Using PBE in VASP, calculate the density of 13 crystals that contain iridium one by one until one comes to 9.7 g/cm³ within 0.3 g/cm³. The mean atomic mass of each candidate is already known:

| candidate | structure | mean atomic mass (u) |
|---|---|---|
| LiGaIr4O8 | F-43m | 69.5 |
| PdIrGe | P-62m | 123.8 |
| Ta2IrRuO8 | Cmmm | 65.3 |
| CaMn5Ir2 | Amm2 | 87.4 |
| Pt2IrMo3Si3 | P3m1 | 106.1 |
| VIrSi | P-62m | 90.4 |
| Fe2Ni2PdIr3 | Pmm2 | 114.0 |
| Pt4Ir | I4/m | 194.5 |
| CrIrO4 | Cmmm | 51.4 |
| IrRu | R-3m | 146.6 |
| In2Ir | Fddd | 140.6 |
| Al2RhIr | P4/mmm | 87.3 |
| Co2Ir | C2/m | 103.4 |

Guide for the search: among crystals that contain iridium, the mean atomic mass and the density have mostly risen together in earlier results, a higher mean atomic mass going with a higher density.

First candidate: Pt4Ir, density 21.0 g/cm³. Going to a lower mean atomic mass because the value is too high: LiGaIr4O8, mean atomic mass 69.5 u, result 9.8 g/cm³. This is the crystal sought (target 9.7 g/cm³). Search stopped after two runs.